### Effective hole mass among crystals that contain zinc

The aim is to identify, among 11 crystals that contain zinc, a crystal whose effective hole mass is 0.50 mₑ within 0.05 mₑ. Calculations with GLLB-SC in GPAW 26.7.0 are performed on one candidate at a time. The calculations rest on crystal structures obtained beforehand by relaxation with r2SCAN.

For each candidate the minimum direct gap is known from prior calculations, as set out below.

| candidate | structure | minimum direct gap (eV) |
|---|---|---|
| MgZn2Se3 | Imm2 | 3.069 |
| Zn5PbTe6 | P3m1 | 1.774 |
| ZnSe | P3m1 | 2.298 |
| Zn3HgSe2S2 | Cm | 1.545 |
| CaZn3O4 | I-42m | 3.456 |
| ZnCd5SeS5 | Cm | 2.179 |
| ZnTe | P3m1 | 1.961 |
| Mg2Zn2SeS3 | P3m1 | 3.240 |
| Zn2SiSnO6 | R3 | 4.223 |
| ZnGa2Se4 | I-4 | 2.602 |
| ZnS | P3m1 | 3.670 |

Prior results for crystals that contain zinc suggest that the effective hole mass is mostly larger where the minimum direct gap is larger, and the search makes use of this relation.

For MgZn2Se3, the first candidate, the effective hole mass is found to be 0.38 mₑ. Since the value falls short of the target, the search turns to a crystal with a larger minimum direct gap, namely CaZn3O4 (3.456 eV). The result is 1.49 mₑ. A linear estimate from the last two results puts the target near a minimum direct gap of 3.111 eV. Of the candidates still available, Mg2Zn2SeS3, at 3.240 eV, is closest, and its calculation yields 0.47 mₑ. This crystal is therefore the one sought, and the search concludes.